To find out at which share of Pt replaced by Au the density of states near the Fermi level of Pt (fcc) equals 1.5 states/eV per atom to within 0.1 states/eV per atom, a series of PBEsol calculations was run in Quantum ESPRESSO. Only the settings 0, 25, 75 and 100 % were available for the runs.

A first run was made at 100 % and gave 0.3 states/eV per atom. A value below the target was obtained in the first run, which used a setting at one end of the range. The search is therefore continued on the one remaining side, with 25 %. The result is 1.1 states/eV per atom. The last step went in the right direction but not far enough, so the next run was made further on at 0 %, which gives 1.5 states/eV per atom. Since this result lies within the tolerance, the search was complete after three runs.